The question is at which biaxial strain in the (11-20) plane the volume per atom of Al3P2N (P3m1) reaches 17.20 Å³, within 0.03 Å³. I answered it with PET-OMat-S calculations in UPET 0.3.1. For this one, runs can be done at -1.6, -0.8, 0, +0.8 and +1.6 % and nowhere in between.

At -0.8 % the result is 17.02 Å³. At this point the result is too low. The physics helps here: stretching a crystal usually gives it more volume. So +0.8 % is the sensible next step, and it returns 17.35 Å³.

From the last two results, a straight line hits the target at roughly +0.07 %. The nearest setting, 0 %, gives 17.18 Å³. That meets the target within the tolerance, and the search ends here.